Calculations with HSE06@PBE in GPAW 26.7.0 are used to search 11 crystals of space group Cm for one with a band gap of 2.2 eV, within 0.2 eV. Only one candidate is calculated at a time. The calculations were performed on structures previously relaxed with PBEsol.

The search is guided by the mean atomic mass, which is known for each candidate and given in the table below.

| candidate | mean atomic mass (u) |
|---|---|
| Ge3Sn3Te3SeS2 | 91.7 |
| Mg3ZnO4 | 25.3 |
| AlGa2AsP2 | 50.5 |
| Ge3TeSeS | 76.1 |
| Si5PbC6 | 35.0 |
| Ga4Sb2AsP | 78.5 |
| MgZn2CdTe4 | 97.2 |
| Ga5Sb2AsP2 | 72.9 |
| Li3TaNb2O9 | 35.4 |
| MgZn4O5 | 36.6 |
| Lu3AlO6 | 64.8 |

The selection is guided by earlier results for crystals of space group Cm, in which a higher mean atomic mass mostly accompanies a smaller band gap.

A first calculation is made for Lu3AlO6, giving 5.3 eV. Since the result exceeds the target, the next candidate should have a higher mean atomic mass. MgZn2CdTe4 is chosen (97.2 u), and 2.0 eV is obtained. This meets the target: MgZn2CdTe4 gives 2.0 eV.